For HfSnCl8 (P2), the strain along [100] under uniaxial stress giving a volume per atom of 26.66 Å³, within 0.02 Å³, was sought. The runs used PET-MAD-S 1.6+D3(BJ) in UPET 0.3.1. Runs were available for -4.5, -3, -1.5 and 0 %, and only for these.

A first run was made at 0 %. It gave 26.99 Å³. The value so far was too high. Because stretching a crystal usually gives it more volume, the next run used -1.5 %, which gave 26.81 Å³.

A straight line through the last two runs reached the target at about -2.7 %. The nearest available setting was -3 %, which gave 26.66 Å³. The result lay within the tolerance of the target, so no further runs were made.